**Tuning the density of LaRu2 (cubic Laves) by share of Ru replaced by Al**

At which share of Ru replaced by Al does the density of LaRu2 (cubic Laves) reach 8.57 g/cm³, within 0.30 g/cm³? This is answered here by calculations with PBE in VASP. For reference, the available settings are 0, 25, 50, 75 and 100 %, and no others.

A first run is made at 50 %. The result is 7.32 g/cm³.

The value is below the target, and a single run cannot tell the direction, so we try 75 % next. The result is 6.07 g/cm³.

A straight line through the last two runs reaches the target at about 25 %. The nearest available setting is 25 %, which gives 8.74 g/cm³.

With this, the target of 8.57 g/cm³ is reached within the tolerance, and no further runs are needed.

The following table gathers these runs in the sequence in which they were performed.

```
share replaced (%)  density (g/cm³)
50                             7.32
75                             6.07
25                             8.74
```